Task: find the strain along [001] under uniaxial stress at which the uniaxial stress of WMo3 (P2/m) reaches -2.00 GPa, within 0.40 GPa. Each trial is a SevenNet-l3i5 calculation in SevenNet 0.13.0. Keep in mind that calculations are possible at -2.4, -1.2, +1.2 and +2.4 % only.

We start at +2.4 % and obtain 3.76 GPa. So far the result is too high, and it is known that more stretching needs more tensile stress. The search therefore continues with +1.2 % and obtains 1.87 GPa. A straight line through the last two runs reaches the target at about -1.3 %. The nearest available setting is -1.2 %, which gives -1.91 GPa. Since this is within the tolerance, no further runs are needed. In total the search took three runs.